The task is to pick, from 11 crystals of three elements, one with a density of 4.950 g/cm³, allowing 0.100 g/cm³ either way. The density of each candidate is calculated with PET-MAD-S 1.6+D3(BJ) in UPET, one at a time. Here are the candidates with their mean atomic mass, which is known in advance.

| candidate | mean atomic mass (u) |
|---|---|
| Ca3Se2S (P-6m2) | 51.7 |
| Ba3B2N4 (P2_12_12_1) | 54.4 |
| W3MoS8 (Cm) | 75.3 |
| CdHgCl4 (P-4m2) | 75.8 |
| Be4Te3Se (P-43m) | 62.2 |
| CdZnS2 (P3m1) | 60.5 |
| In4Se3S (Pm) | 91.0 |
| Ga3In2P5 (C2) | 59.4 |
| CdPb3O4 (P4mm) | 99.8 |
| Hf2Se3S (P3m1) | 104.3 |
| In4SbP3 (Amm2) | 84.2 |

To choose among the candidates, we relied on a trend seen in earlier results for crystals of three elements: a higher mean atomic mass mostly goes with a higher density.

1. The calculation for In4SbP3, the first candidate, gives 5.096 g/cm³.
2. That is too high. The next candidate should have a lower mean atomic mass, so we choose CdHgCl4, with 75.8 u, and obtain 4.982 g/cm³.

So this is the crystal that was sought, and the search ends at this point.